### Adjusting biaxial strain in the (0001) plane to set the strain normal to the plane of Zr6FeTe2 (P-62m)

This search determines the biaxial strain in the (0001) plane that brings the strain normal to the plane of Zr6FeTe2 (P-62m) to −2.14 %, within 0.30 %. Calculations use PBE and are performed in VASP 6.6.1. Runs are available only at the following settings: -3, -1.5, +1.5 and +3 %.

Run 1, at +1.5 %: −1.09 %. As a crystal that is stretched in a plane usually gets thinner across it, a value that is too high indicates on which side to continue. The next run uses +3 % and yields −2.07 %. This meets the target within the tolerance, which concludes the search.